We want a crystal among 12 crystals that contain lutetium whose formation energy is -0.420 eV/atom to within 0.100 eV/atom. Each candidate is calculated separately with SevenNet-0 in SevenNet 0.13.0. The volume per atom of every candidate is known from earlier calculations and listed below.

| candidate | structure | volume per atom (Å³) |
|---|---|---|
| LuTaO4 | P-4m2 | 11.2 |
| LuSc2AlO6 | P-6m2 | 12.1 |
| LuYSc2O6 | P4/mmm | 12.9 |
| LuAgSO | I-4m2 | 17.4 |
| LuAuSn | P6_3mc | 23.4 |
| Lu2Zn17 | R-3m | 15.9 |
| Lu2VAsS8 | I-4m2 | 24.0 |
| LuYSn6 | P4/mmm | 26.1 |
| LaLuAl2O6 | P4/mmm | 10.5 |
| GdLu4Y3O12 | Pm | 13.7 |
| Lu2HfSiO7 | Cm | 14.2 |
| LuScO3 | I4/mcm | 13.2 |

Earlier results for crystals that contain lutetium show that those with a larger volume per atom mostly have a higher formation energy. This guides the choice.

The first candidate is LuAuSn, with a formation energy of -0.773 eV/atom. This is too low, so the next candidate has a larger volume per atom: Lu2VAsS8, at 24.0 Å³. It gives -0.906 eV/atom. The result for Lu2VAsS8 moved away from the target, against the rule of thumb, so the volume per atom is not all that counts. The search continues. To raise the value, the next choice has a larger volume per atom: LuYSn6, with 26.1 Å³, giving -0.397 eV/atom. That matches the target of -0.420 eV/atom, and the search among the crystals stops here.